# WMoTe4 (single layer): band gap controlled by biaxial strain in its plane

To locate the biaxial strain in its plane that brings the band gap of WMoTe4 (single layer) to 1.616 eV (tolerance 0.006 eV), we carried out a series of HSE06 calculations with the unnamed code. All structures used here were relaxed beforehand with PBE. Calculations are available only at the following settings: -1.6, -0.8, 0, +0.8 and +1.6 %.

The first setting, 0 %, gives a value of 1.538 eV. The value falls short of the target. To establish the direction of change, a second calculation was performed at −0.8 %, yielding 1.613 eV. This agrees with the target of 1.616 eV within the tolerance, and the search ends after two runs.